Among 15 crystals of two elements, one with an effective electron mass of 0.396 mₑ, within 0.030 mₑ, was searched for by calculating candidates one by one with PBEsol+D3(BJ) in GPAW 26.7.0. As a starting point, the following table gives the minimum direct gap of each candidate from earlier calculations.

| candidate | minimum direct gap (eV) |
|---|---|
| AlP (zinc blende) | 3.3 |
| LiO (P6_3/mmc) | 2.3 |
| GaP (zinc blende) | 1.9 |
| CaCl2 (Pnnm) | 5.3 |
| GeO2 (P3_121) | 3.3 |
| LiF (rock salt) | 9.1 |
| ZnO (rock salt) | 2.5 |
| SrF2 (fluorite) | 7.1 |
| ZnTe (zinc blende) | 1.4 |
| B6O (R-3m) | 1.9 |
| ClF3 (Cmc2_1) | 2.8 |
| CaI2 (Pnnm) | 3.2 |
| CdF2 (fluorite) | 3.4 |
| MgO (rock salt) | 4.9 |
| GaN (wurtzite) | 1.8 |

In earlier results for crystals of two elements, those with a larger minimum direct gap were mostly found to have a larger effective electron mass, and the candidates were selected accordingly.

Starting with CaCl2, we obtain an effective electron mass of 0.878 mₑ.

Next, CdF2 was chosen for its smaller minimum direct gap of 3.4 eV, since the previous value was too high. It yields 0.371 mₑ.

No other candidates were needed, because this crystal meets the target of 0.396 mₑ within the tolerance.